Calculations with PBE in VASP 6.6.1 are used to find the share of N replaced by C for which Nb2N (P-31m) attains a lattice parameter c of 4.9777 Å, to within 0.0020 Å. The settings considered here are restricted to 0, 33.3, 66.7 and 100 %.

Starting at 0 %, the calculation gives 5.0158 Å.

The first calculation used the setting at one end of the range and gave a value above the target. The search was accordingly restricted to the remaining side, where 66.7 % yielded 4.9818 Å.

The last step went in the right direction but not far enough, so 100 % is tried next. It gives 4.9774 Å.

With 4.9774 Å at 100 %, the target is met within the tolerance.

An exact value of 4.9777 Å would correspond, by interpolation between the runs, to roughly 97.7 %.